This section finds the biaxial strain in the (010) plane giving CoNiCu (C2) a density of 9.21 g/cm³, within 0.02 g/cm³, using EAM calculations in LAMMPS. The permitted settings are -4.5, -3, -1.5 and 0 %. No other values can be requested.

The search starts at 0 %, which gives 8.91 g/cm³. The current value is too low. Since stretching a crystal usually lowers its density, the next setting is -3 %, which gives 9.21 g/cm³. With 9.21 g/cm³ at -3 %, the target of 9.21 g/cm³ is met after two runs.